We looked for the volume per atom at which the band gap of LiCl (CsCl type) comes to 5.13 eV, give or take 0.02 eV. All runs were done with r2SCAN in the unnamed plane-wave code. We only have calculations at 16.976, 17.512, 18.026 and 18.551 Å³, so those are the settings to choose from.

At 16.976 Å³, the first result is 5.38 eV.

An extreme setting was tried first. The value there is too high. Only one direction is left open. Setting 18.026 Å³ is run next. It yields 5.13 eV. This is close enough to the target of 5.13 eV, and the search ends after two runs.